Which of 12 crystals that contain fluorine has a mean nearest-neighbour distance of 2.411 Å, within 0.020 Å? Mean nearest-neighbour distance is calculated for one candidate at a time with r2SCAN+rVV10 in VASP. Known values of mean atomic mass for all candidates:

```json
[
  {"candidate": "LiF", "structure": "rock salt", "mean atomic mass (u)": 13.0},
  {"candidate": "KZnF3", "structure": "cubic perovskite", "mean atomic mass (u)": 32.3},
  {"candidate": "MoH3F3", "structure": "R3m", "mean atomic mass (u)": 22.3},
  {"candidate": "CsCdF3", "structure": "cubic perovskite", "mean atomic mass (u)": 60.5},
  {"candidate": "LaOF", "structure": "half-Heusler", "mean atomic mass (u)": 58.0},
  {"candidate": "BaGaO2F", "structure": "P4/mmm", "mean atomic mass (u)": 51.6},
  {"candidate": "KCdF3", "structure": "cubic perovskite", "mean atomic mass (u)": 41.7},
  {"candidate": "TlF", "structure": "Pbcm", "mean atomic mass (u)": 111.7},
  {"candidate": "TlAgGeF6", "structure": "F-43m", "mean atomic mass (u)": 55.4},
  {"candidate": "InF", "structure": "rock salt", "mean atomic mass (u)": 66.9},
  {"candidate": "VMoP2F2", "structure": "P-6m2", "mean atomic mass (u)": 41.1},
  {"candidate": "Ag2ClF", "structure": "P4/mmm", "mean atomic mass (u)": 67.5}
]
```

For crystals that contain fluorine, earlier results indicate that the mean nearest-neighbour distance is mostly larger where the mean atomic mass is higher. Candidates are selected accordingly.

For TlF, the first candidate, the calculation gives 2.434 Å. Since the value is above the target, Ag2ClF is chosen for its lower mean atomic mass (67.5 u). Result: 2.531 Å. For Ag2ClF, the deviation from the target increased despite the trend in mean atomic mass. The rule of thumb does not hold in every case. Since the value is above the target, TlAgGeF6 is chosen for its lower mean atomic mass (55.4 u). Result: 2.012 Å. A straight line through the last two results puts the target at a mean atomic mass of about 64.7 u. Of the candidates left, InF comes nearest, at 66.9 u, and it gives 2.719 Å. Linear estimate from the last two results: mean atomic mass ≈ 61.9 u. Nearest remaining candidate: CsCdF3 (60.5 u), result 2.416 Å. Search complete: this crystal meets 2.411 Å.